Which of 10 crystals of three elements has a minimum direct gap of 3.25 eV, within 0.10 eV? The minimum direct gap is calculated with LDA in VASP 6.6.1, one candidate at a time. Structures were relaxed beforehand with PBE.

Each candidate's mean atomic mass is known beforehand, as listed below.

```
candidate,mean atomic mass (u)
WSnO5 (Pmm2),54.6
CsAlH4 (I-4m2),27.3
Si3SnO8 (Fmm2),27.6
ZrHf3O8 (Cmmm),62.9
CaMg2Bi2 (P-3m1),101.3
HfWO5 (Pmm2),63.2
Rb2PtS2 (Immm),86.0
Al2AsP (Cm),40.0
MgBe3O4 (P3m1),14.4
Zr3HfS8 (P-43m),59.1
```

Guide for crystals of three elements, from earlier results: a higher mean atomic mass mostly comes with a smaller minimum direct gap.

1. The first candidate is Rb2PtS2. Its minimum direct gap comes out at 1.68 eV.
2. Too low, so next is WSnO5, with its lower mean atomic mass (54.6 u). It comes out at 1.43 eV.
3. This runs against the rule of thumb: WSnO5 lands further from the target. Mean atomic mass is not the only factor. To bring the value up, MgBe3O4 follows, whose mean atomic mass of 14.4 u is lower. Result: 4.58 eV.
4. A linear estimate gives a mean atomic mass of about 31.4 u. The closest remaining candidate is Si3SnO8, at 27.6 u, with 3.26 eV.

This crystal is the one looked for, found after four runs.